### Which share of Si replaced by Sn gives Mg2Si (antifluorite) the bulk modulus we want

So for Mg2Si (antifluorite), we're looking for the share of Si replaced by Sn where the bulk modulus comes out at 46.17 GPa, within 0.50 GPa. The runs are PBEsol, done in VASP. Runs are possible at 0, 25, 50 and 75 %. That's the full list.

Let's begin at 0 %. We get 56.70 GPa. The first run used the extreme setting. Its value came out too high. That leaves one direction. We try 25 % and get 53.04 GPa.

Put a straight line through those two points. The target sits at roughly 72 %. We run 75 %, the nearest setting, and get 46.32 GPa. That is inside the tolerance. We end the search after three runs.